We seek the biaxial strain in the (010) plane at which WMo3S8 (Pmm2) attains an in-plane stress of -13.04 GPa to within 1.00 GPa, determining it through MACE-MPA-0+D3(BJ) calculations in MACE. It should be kept in mind that the available settings are limited to -3, -1.5, +1.5 and +3 %.

The first run, at -1.5 %, gives -5.86 GPa. The result so far was too high, and since more stretching needs more tensile stress, the next run used -3 %, which gave -12.82 GPa. Since -12.82 GPa, obtained at -3 %, meets the target of -13.04 GPa, the search concludes after two runs.